The question is which biaxial strain in the (100) plane brings the volume per atom of Sr2WO4 (I4/mmm) to 14.27 Å³, within 0.02 Å³. Each run uses PBEsol in VASP. The search is limited to runs at 0, +1, +2 and +3 %.

Starting at +3 % gives 14.41 Å³.

The value so far is too high. Since stretching a crystal usually gives it more volume, the next run uses +1 %, which gives 14.10 Å³.

On a straight line through the last two points, the target lies at about +2.1 %. A run at the nearest setting, +2 %, gives 14.26 Å³.

The result lies within tolerance, and the search is complete after three runs.